We search 16 crystals that contain copper for one with a minimum direct gap of 1.07 eV to within 0.07 eV, running mBJ calculations in VASP one candidate at a time. Before these calculations, all structures had been relaxed with r2SCAN. Here are the candidates together with their known mean atomic mass.

| candidate | mean atomic mass (u) |
|---|---|
| ZnCu2GeSe4 (I-42m) | 73 |
| AlCuF4 (P-43m) | 28 |
| ZnCu2SnSe3S (P1) | 73 |
| Y2CuAgO4 (P-6m2) | 52 |
| RbCuO (I4/mmm) | 55 |
| NaCuO (I4/mmm) | 34 |
| SrCu2O2 (I4_1/amd) | 49 |
| Cu2HgSiTe4 (I-42m) | 108 |
| CsCuO (I4/mmm) | 71 |
| Al2CuAgO4 (P-6m2) | 36 |
| KCuO (I4/mmm) | 40 |
| K2CuSbCl6 (Fm-3m) | 48 |
| Cu5Cl4F (I4/mmm) | 48 |
| GaInCu2O4 (C2/m) | 47 |
| ScAlCu2O4 (C2/m) | 33 |
| BaCu2S2 (I4/mmm) | 66 |

Earlier results for crystals that contain copper show that those with a higher mean atomic mass mostly have a smaller minimum direct gap. We use this to guide the choice.

The first candidate is NaCuO, with a minimum direct gap of 1.94 eV.

Too high. We move to RbCuO, whose mean atomic mass is higher at 55 u, and get 2.01 eV.

This time the rule of thumb fails: RbCuO takes us further from the target, which shows that the mean atomic mass alone does not decide the outcome. We continue. With the result above the target, the next choice is ZnCu2SnSe3S, which has a higher mean atomic mass of 73 u. Its result is 0.46 eV.

The last two results, joined by a straight line, call for a mean atomic mass of about 66 u. We take BaCu2S2, the nearest remaining match at 66 u, and get 1.12 eV.

This is close enough, so the search ends with this crystal after four runs.